### Which of the crystals that contain gallium has the minimum optical phonon frequency we need

Here is the search for a minimum optical phonon frequency of 68 cm⁻¹, within 5 cm⁻¹, among 14 crystals that contain gallium. The minimum optical phonon frequency was calculated for one candidate at a time, with PBE in the unnamed code.

Earlier calculations already give us the bulk modulus for every candidate, listed here:

\begin{tabular}{lr}
\hline
candidate & bulk modulus (GPa) \\
\hline
GaB5P6 (P31m) & 142 \\
GaFe2Co (P4/mmm) & 178 \\
Al3GaIn2P6 (P3m1) & 72 \\
GaIn4P5 (I-4m2) & 62 \\
Ga4SbAs2P (Amm2) & 58 \\
YGaO3 (R32) & 159 \\
Ga2O3 (C2/m) & 156 \\
Ga2S3 (R-3c) & 83 \\
Al2Ga2Sb3As (R3m) & 49 \\
Al2Ga3SbAs4 (R3m) & 59 \\
ZnGaCu2 (P4/mmm) & 108 \\
AlGaBAs3 (P3m1) & 75 \\
Al2Ga2SbAs3 (R3m) & 59 \\
Ti2GaNi2P (R3m) & 147 \\
\hline
\end{tabular}

Earlier results for crystals that contain gallium show that those with a higher bulk modulus mostly have a higher minimum optical phonon frequency, and I used that to guide the choice.

Al2Ga2SbAs3 was calculated first and gave a minimum optical phonon frequency of 43 cm⁻¹.

Too low, so I moved to a crystal with a higher bulk modulus, namely Ga2S3 (83 GPa), which gave 67 cm⁻¹.

This crystal fits the target, so no further candidates needed checking.